Our target is a product of resistivity and mean free path of 17.9 ×10⁻¹⁶ Ω m² for K (bcc), with a tolerance of 0.2 ×10⁻¹⁶ Ω m². The setting we vary is the pressure, and each run uses PBEsol in the unnamed plane-wave code. The workflow can run calculations only at 0, 1, 2 and 3 GPa.

The first run, at 0 GPa, gives 21.7 ×10⁻¹⁶ Ω m². The first run used the setting at one end of the available range, and its result was too high. That leaves only the settings on one side, so the workflow moves on to 2 GPa, which gives 18.0 ×10⁻¹⁶ Ω m². The result is within the tolerance, which ends the search.